For ZrHfN2 (P4/mmm), we look for the biaxial strain in the (001) plane that brings the volume per atom to 11.685 Å³, within 0.030 Å³. Each run uses PET-MAD-S 1.6 in UPET 0.3.1. Here the calculations cover -3, -2, -1 and 0 % and no other settings.

The first run, at 0 %, gives 11.891 Å³. Right now we are too high. Here the physics helps: stretching a crystal usually gives it more volume. That points us to -1 %, which gives 11.690 Å³. That falls inside the tolerance around the target, and we are done after two runs.